# Locating a desired minimum direct gap among crystals of three elements

Which of 8 crystals of three elements comes to a minimum direct gap of 0.4 eV, within 0.1 eV? Calculations with AM05 in VASP 6.6.1, made one candidate at a time, answer this. I took the structures from an earlier relaxation with r2SCAN. The following table gives the known mean atomic mass for every candidate.

<table>
<tr><th>candidate</th><th>mean atomic mass (u)</th></tr>
<tr><td>InPO4 (I4_1/amd)</td><td>35</td></tr>
<tr><td>Sr4Nb2O9 (P-3m1)</td><td>45</td></tr>
<tr><td>Ti3N2O3 (Cmcm)</td><td>27</td></tr>
<tr><td>Ga3AsP2 (P-4m2)</td><td>58</td></tr>
<tr><td>Mg2SnO4 (Pbam)</td><td>33</td></tr>
<tr><td>Ga2CdS4 (spinel)</td><td>54</td></tr>
<tr><td>Si8Ge7C (C2)</td><td>47</td></tr>
<tr><td>GaIn5P6 (P3m1)</td><td>69</td></tr>
</table>

Earlier results show a tendency among crystals of three elements: a higher mean atomic mass mostly goes with a smaller minimum direct gap. This served as a guide for the choice.

I began with Ga2CdS4, which gave 1.6 eV. To bring the value down, I chose GaIn5P6, whose mean atomic mass is higher at 69 u. Its result was 0.5 eV. Its value matches the target of 0.4 eV within the tolerance, so this is the crystal I was looking for.